**Screening crystals that contain boron for a target band gap**

One at a time, candidates from 12 crystals that contain boron are calculated with r2SCAN in GPAW 26.7.0, until one shows a band gap of 0.887 eV within 0.200 eV. The crystal structures had been relaxed with PBE before these calculations.

The candidates and their known mean atomic mass are as follows:

```
candidate    structure  mean atomic mass (u)
GaBAs2            P3m1                  57.6
OsBC             P-6m2                  71.0
AlGa2B3P3N3       P31m                  27.8
NaLi7B4O10          P1                  12.5
Al2BP3              Pm                  26.3
Ga2BAs3           Imm2                  62.5
B6P               R-3m                  13.7
CsB2C6            Amm2                  25.2
Li2YB2C         I4/mmm                  22.7
KBH4             F-43m                   9.0
AlBAs2            P3m1                  46.9
AlGaB2N4          P3m1                  21.8
```

Earlier results for crystals that contain boron show that those with a higher mean atomic mass mostly have a smaller band gap. This guides the choice of the next candidate.

For the first candidate, NaLi7B4O10, the result is 5.000 eV. To bring the value down, a crystal with a higher mean atomic mass is chosen: AlBAs2, at 46.9 u. It gives 0.461 eV. The result is below the target. The next candidate, AlGa2B3P3N3, has a lower mean atomic mass of 27.8 u and gives 1.026 eV. That matches the target of 0.887 eV, and the search stops with this crystal.